The question is simple: for which pressure does the lattice parameter c of Mg2Co3Cu3C2 (P-4m2) come to 7.68 Å, within a margin of 0.01 Å? Calculations with PET-OMat-S in UPET supply the answer. Any answer has to come from a short list, since runs are available at 0, 2.5, 5 and 7.5 GPa and nowhere in between.

Starting at 0 GPa, we obtain 7.72 Å.
At this point the value is too high. It is well established that pressure usually shortens the lattice parameters, so 2.5 GPa is the sensible next step. It gives 7.68 Å.
That is within the tolerance, so the search stops here.